## Target mean nearest-neighbour distance of Ga5As3P2 (R3m) and the biaxial strain in the (0001) plane that yields it

Using CP2K 2026.2 with PBE, we locate the biaxial strain in the (0001) plane at which Ga5As3P2 (R3m) reaches a mean nearest-neighbour distance of 2.383 Å to within 0.003 Å. The available settings are limited to -4.5, -3, -1.5 and 0 %.

Our starting point is 0 %, with a result of 2.436 Å. We know that stretching a crystal usually moves its atoms apart. As the present value is too high, the search continues with -3 % and obtains 2.403 Å.

The last two runs define a straight line that meets the target at about -4.8 %. We therefore calculate at -4.5 %, the nearest option, which gives 2.383 Å. The result meets the target of 2.383 Å within the tolerance, so the search stops after three runs.